### Finding the right biaxial strain in the (001) plane for the band gap of Ge2Sn2Te3Se (Pm)

The goal is to find the biaxial strain in the (001) plane at which the band gap of Ge2Sn2Te3Se (Pm) comes to 0.369 eV, give or take 0.010 eV. The tool for this is LDA, run in GPAW. The crystal structures were relaxed beforehand with r2SCAN+rVV10. The calculations could be run only at -0.5, 0, +0.5 and +1 %.

At -0.5 %, the first calculation yields 0.192 eV. Starting at one end of the range gave a value below the target. The search can now only go in one direction. It continues with +0.5 %. The result there is 0.362 eV. That is within the tolerance, so the search ends here.